The task is to find the pressure at which AlB7N8 (Pmm2) has a minimum direct gap of 3.048 eV, to within 0.010 eV, using calculations with r2SCAN+D3(BJ) in VASP. The structures entering these calculations come from an earlier relaxation with PBE+D3(BJ). Only 0, 1, 2 and 3 GPa are available as settings for the runs, and any answer must be chosen from among them.

As a starting point we take 0 GPa, and the result is 3.241 eV.

Since the first run already sat at an end of the range and came out too high, the search can only move the other way. 1 GPa gives 3.171 eV.

If we draw a straight line through the two most recent results, it meets the target near 2.8 GPa. We therefore run at 3 GPa, the closest setting we can use, and get 3.050 eV.

The value 3.050 eV at 3 GPa meets the target, so we stop here, having made three runs.